The goal is a change in volume per atom of −4.62 % for In2B3As2N3 (R3m), within 0.20 %, by adjusting the pressure. The runs below were done with r2SCAN+rVV10 in the unnamed plane-wave code. Runs can be set up at 1.5, 3, 4.5 and 6 GPa, but not at any setting other than these.

The first calculation is at 1.5 GPa and yields −1.79 %.
The first run used a setting at one end of the range, and its value came out too high. That leaves only the settings on one side, so the next run uses 4.5 GPa. It gives −4.70 %.
That counts as a match for the target, and the search is finished after two runs.